## Finding the biaxial strain in the (001) plane that gives Nb (bcc) a target density

We search for the biaxial strain in the (001) plane that brings the density of Nb (bcc) to 8.34 g/cm³ within 0.02 g/cm³, using MACE-MPA-0 in MACE. Runs are available at -3, -1.5, 0, +1.5 and +3 % and at no other setting.

We start at 0 % and obtain 8.45 g/cm³. It is known that stretching a crystal usually lowers its density. As the present result is too high, the search continues with +3 % and finds 8.23 g/cm³. The last two runs define a straight line that hits the target at about +1.5 %. We calculate at the nearest available setting, +1.5 %, which gives 8.33 g/cm³. With this the search reaches 8.34 g/cm³ within the tolerance and stops.